Finding the strain along [100] under uniaxial stress that gives AlGa2InAs4 (Pm) a chosen minimum direct gap

At which strain along [100] under uniaxial stress does the minimum direct gap of AlGa2InAs4 (Pm) come to 0.620 eV, within 0.010 eV? The following runs with r2SCAN in GPAW settle this. The available settings are -1.5, -0.75, 0, +0.75 and +1.5 %. Calculations at any other setting cannot be requested.

Our first setting is 0 %. The result is 0.680 eV.
This is above the target, and one run does not show which way to go, so a second run is made at +1.5 %. It gives 0.564 eV.
Drawing a straight line through the last two results, we expect the target near +0.78 %. We run the closest available setting, +0.75 %, and get 0.625 eV.
This meets the target: at +0.75 % the value is 0.625 eV. The search took three runs.